Using r2SCAN in VASP, we look for the pressure that brings the minimum direct gap of CdF2 (fluorite) to 4.317 eV, within 0.004 eV. Now, runs can be done at 0, 1.5, 3 and 4.5 GPa, but not at any other setting.

Our opening run at 3 GPa yields 4.289 eV. The value falls short, and with only one point we don't know which way to go. A second run at 1.5 GPa gives 4.262 eV.

From the last two runs, a straight line suggests about 4.6 GPa. So 4.5 GPa is next, being the nearest we have, and it comes out at 4.314 eV. That is within the tolerance of the target, so the search stops here.